Which of 10 crystals of four elements has a band gap of 1.535 eV, within 0.060 eV? We calculate the band gap with PBEsol in the unnamed code, one candidate at a time. Earlier calculations give us a starting point: the formation energy of each candidate, shown in the table below.

| candidate | structure | formation energy (eV/atom) |
|---|---|---|
| Na2GaCoO4 | C2/m | -1.61 |
| Hf2SiGeO8 | Cmmm | -2.77 |
| HfRu2PbO6 | P4/mmm | -1.23 |
| Zn5CdTe5Se | P3m1 | -0.41 |
| Al3InAs2P2 | C2 | -0.43 |
| Cs3LaLu2S6 | C2/m | -1.87 |
| HfTaVC2 | R3m | -0.62 |
| LiAlFe4Se8 | F-43m | -0.41 |
| ZrTiIrMo | F-43m | -0.54 |
| Al2Ga3InSb6 | P31m | -0.10 |

Earlier results for crystals of four elements show that those with a higher formation energy mostly have a smaller band gap. We use this to guide the choice among the candidates.

1. First up is Zn5CdTe5Se. Its band gap is 0.419 eV.
2. We are too low, which points to a crystal with a lower formation energy. With -1.61 eV/atom, Na2GaCoO4 fits, and it gives 1.074 eV.
3. Joining the last two results with a straight line points to a formation energy of about -2.45 eV/atom. Among the remaining crystals, Hf2SiGeO8 is closest with -2.77 eV/atom. It yields 1.560 eV.

So this crystal is the one we were searching for, and we can stop here.